## A target elastic constant C12 among crystals of space group I4_1/amd

Using PBEsol in GPAW, we calculate the elastic constant C12 of 10 crystals of space group I4_1/amd one at a time until one lies within 4.00 GPa of 108.40 GPa. The following table gives the formation energy of the candidates, taken from earlier calculations.

| candidate | formation energy (eV/atom) |
|---|---|
| BSbO4 | -1.7424 |
| TiO2 | -3.1088 |
| SnO2 | -1.6919 |
| ZrO2 | -3.5041 |
| Si2Ge | 0.0217 |
| ZrSiS4 | -1.0811 |
| NaReO4 | -1.8196 |
| HfGeO4 | -2.6242 |
| InPO4 | -2.0083 |
| HfO2 | -3.5160 |

Earlier results for crystals of space group I4_1/amd show that those with a higher formation energy mostly have a lower elastic constant C12. This guides the choice of the next candidate.

1. We start with BSbO4 and obtain an elastic constant C12 of 12.02 GPa.
2. We need a higher value and therefore a lower formation energy. The next candidate, HfO2 (-3.5160 eV/atom), yields 106.02 GPa.

This crystal is the one that was looked for, and the search ends.